**On the biaxial strain in the (100) plane required for a given density of La2ScAlO6 (C2/m)**

For La2ScAlO6 (C2/m), the biaxial strain in the (100) plane is sought at which the density comes to 6.14 g/cm³, within 0.02 g/cm³. Each run is a calculation with MACE-MPA-0 in MACE. The set of settings at which calculations were possible is limited to -1.5, 0, +1.5 and +3 %.

The search begins at 0 %, where the value obtained is 6.04 g/cm³. At this stage the result is too low. It is known that stretching a crystal usually lowers its density, and the search therefore moves to −1.5 %. This setting gives 6.14 g/cm³. The target is thus reached within the tolerance, and the search ends here.